Target: a density of 4.322 g/cm³ for CaSn (Cmcm), with a tolerance of 0.004 g/cm³. We vary the strain along [001] under uniaxial stress and calculate each case with PET-OMat-S in UPET 0.3.1. Only -2, -1, 0, +1 and +2 % are possible settings for a run here.

Starting from 0 %, we obtain 4.281 g/cm³.

So far the result is too low. The physics helps here: stretching a crystal usually lowers its density. Following that, we run -1 % and obtain 4.302 g/cm³.

Drawing a line through the last two points puts the target near -2.0 %. We take -2 %, the closest option, and get 4.324 g/cm³.

The result matches 4.322 g/cm³ within the tolerance, which ends the search after three runs.

The following table puts the runs described above side by side, in the sequence they were made.

```
strain (%)  density (g/cm³)
0                     4.281
-1                    4.302
-2                    4.324
```